This search seeks the strain along [001] under uniaxial stress for which NiGe (Pnma) has a density of 8.59 g/cm³, with a tolerance of 0.01 g/cm³. Each run is an HSEsol calculation performed in the unnamed plane-wave code. Within this study, a crystal can be evaluated at -2, -1, 0, +1 and +2 % only.

A first calculation is made at 0 % and returns 8.52 g/cm³. So far the value is too low. It is known that stretching a crystal usually lowers its density. The search therefore moves to −2 %, and the result is 8.59 g/cm³. This agrees with the target of 8.59 g/cm³ within the tolerance, and the search ends after two runs.